The question addressed here is what share of Pb replaced by Sn gives SrPb3 (Cu3Au type) a density of 7.72 g/cm³, allowing a deviation of 0.20 g/cm³. It is answered by calculations with WC in SIESTA 5.4.2. The setting may take the values 0, 33.3, 66.7 and 100 % and no others.

The search begins at 0 %, where the result is 9.55 g/cm³. The value from the first run, taken at an end of the range, was too high. Since the search cannot go further in that direction, it proceeds to 66.7 %, where the value is 7.60 g/cm³.

At 66.7 %, the result of 7.60 g/cm³ is close enough to 7.72 g/cm³, and the search is complete. An interpolation between the runs places the exact target of 7.72 g/cm³ near 62.6 %.